Which of the 10 films that contain arsenic has an ionisation energy of 4.171 eV, to within 0.060 eV? Calculations with PBE in VASP 6.6.1 answer this, taking one candidate at a time. For each candidate, the mean nearest-neighbour distance is available from earlier calculations. The values are these:

\begin{tabular}{lrrr}
\hline
candidate & crystal structure & film & mean nearest-neighbour distance (Å) \\
\hline
LuYBiAs(11-20) & R3m & 6.3 Å & 2.90 \\
LiCdAs(110) & half-Heusler & 8.9 Å & 2.69 \\
CaZn2As2(11-20) & P-3m1 & 8.4 Å & 2.59 \\
AlAs(110) & – & 10 Å, As at the surface & 2.46 \\
Al3In2As3P2(11-20) & R3m & 4.1 Å & 2.41 \\
GaAs(110) & zinc blende & 8.2 Å & 2.47 \\
Al5As2P3(100) & Imm2 & 7.9 Å & 2.37 \\
CdSiAs2(110) & I-42d & 8.5 Å & 2.43 \\
Ga2In3As5(100) & I-4m2 & 6.4 Å & 2.58 \\
Ga2AsN(11-20) & P3m1 & 5.4 Å & 2.06 \\
\hline
\end{tabular}

In earlier results for films that contain arsenic, the ionisation energy mostly falls as the mean nearest-neighbour distance rises: a larger mean nearest-neighbour distance goes with a lower ionisation energy. The candidates are chosen accordingly. The first run, on Ga2In3As5(100), yields 4.851 eV. The value is above the target, which calls for a larger mean nearest-neighbour distance. LuYBiAs(11-20), at 2.90 Å, gives 3.913 eV. Too low. Next: LiCdAs(110), with a smaller mean nearest-neighbour distance (2.69 Å). Result: 4.217 eV. This crystal is the one sought, and the search ends after three runs.